At which biaxial strain in the (0001) plane does the density of ZnSiN2 (R3m) reach 4.827 g/cm³, within 0.010 g/cm³? Runs with PBE+D3(BJ) in VASP 6.6.1 answer this. The choice is limited to -1.5, -0.75, 0, +0.75 and +1.5 %, since calculations are possible at these settings and at no others.

Starting at +0.75 %, the result is 4.743 g/cm³. It is known that stretching a crystal usually lowers its density. Because the current value is too low, the next run used -0.75 % and obtained 4.851 g/cm³. The results at -0.75 % and +0.75 % bracket the target. A run at 0 % gives 4.797 g/cm³. No setting reaches the target. The neighbouring settings -0.75 % and 0 % bracket 4.827 g/cm³, but neither result is within the tolerance. The closer one is -0.75 %, at 4.851 g/cm³, and a straight line between the two results would reach the target at about -0.42 %.